Among 8 crystals of space group Aem2, we search for one whose formation energy is -0.132 eV/atom within 0.020 eV/atom. The candidates are calculated one by one with PBE, using the unnamed code. The table below gives the volume per atom for each candidate, taken from earlier calculations.

```
candidate      volume per atom (Å³)
MgZnCdHgSe4                   27.58
Ta3S2                         18.48
Ta3O2                         14.49
Al3In3Sb2AsP3                 26.63
Ta3Te2                        26.97
Ta3Se2                        24.24
GaAuGeTe4                     32.09
AlGaAg2Se4                    25.78
```

For crystals of space group Aem2, earlier calculations show that the formation energy is mostly higher where the volume per atom is larger. We made use of this trend when choosing candidates.

The first candidate is Ta3Se2, and its formation energy comes out as -0.541 eV/atom.

Since the value is too low, the next choice is Ta3Te2, with a larger volume per atom of 26.97 Å³. Its result is -0.183 eV/atom.

A straight-line estimate through the latest two results gives a volume per atom of about 27.36 Å³. Of the candidates not yet calculated, MgZnCdHgSe4 lies nearest, at 27.58 Å³, and yields -0.689 eV/atom.

Against expectation, MgZnCdHgSe4 took us further from the target. The volume per atom is clearly not the only factor, so we keep searching. Since the value is too low, the next choice is GaAuGeTe4, with a larger volume per atom of 32.09 Å³. Its result is -0.118 eV/atom.

This crystal therefore meets the requirement, which completes the search after four runs.